# A worked example: the volume per atom of TlPbI3 (Cmcm) as a function of the biaxial strain in the (001) plane

Here we want to know what biaxial strain in the (001) plane brings the volume per atom of TlPbI3 (Cmcm) to 42.9 Å³, within a tolerance of 0.1 Å³. Each step is a calculation with r2SCAN using VASP. For this question, the allowed settings are 0, +1.2, +2.4 and +3.6 %. A run at any other setting is not possible.

As a first run, we take 0 %. This gives 42.3 Å³. So far the value is too low. Since stretching a crystal usually gives it more volume, the next setting should lie on the side this points to, so we try +2.4 %. It gives 43.5 Å³. Using a straight line through the two latest results, the estimate is about +1.2 %. The closest setting we can use is +1.2 %, and it yields 42.9 Å³. We are now within the tolerance, which ends the search after three runs.